Using UPET 0.3.1 with PET-OMat-S, candidates among 11 crystals that contain silicon are calculated one by one until one has a bulk modulus of 86.51 GPa, within 6.00 GPa. Listed here: formation energy for every candidate, taken from earlier calculations.

```
candidate            formation energy (eV/atom)
NiRu3Si8 (Cmmm)                         −0.3202
TiCo6Si2Ge4 (P-6m2)                     −0.3847
Si4GeSn2C5 (P3m1)                        0.3539
TaNiSi2 (Pmn2_1)                        −0.3323
VRuSi (P-62m)                           −0.4898
Si3Ge3Sn2C2 (Cm)                         0.3364
NiPdSi2 (P2_1)                          −0.3353
CoRuSi2 (P4mm)                          −0.4344
Na6SiTe (P-6m2)                         −0.2717
Ga2SiS (I-42d)                          −0.2661
Hf3TiSi8 (C222)                         −0.4750
```

Among crystals that contain silicon, a higher formation energy mostly goes with a lower bulk modulus, according to earlier results. The choice follows this.

The first calculation, for CoRuSi2, gives 198.08 GPa. To bring the value down, Si3Ge3Sn2C2 is chosen (formation energy 0.3364 eV/atom, higher). Result: 85.64 GPa. It meets the target of 86.51 GPa. This is the crystal sought.